Using VASP with PBE, we search for the biaxial strain in the (100) plane that brings the density of Fe3Co2Ni (P2/m) to 8.30 g/cm³ within 0.01 g/cm³. Calculations are available only at -1, 0, +1 and +2 %.

The run at +2 % returns 8.10 g/cm³. The current value is too low, and stretching a crystal usually lowers its density. The search therefore moves to 0 %, with 8.29 g/cm³. The target is reached at 0 %, with 8.29 g/cm³.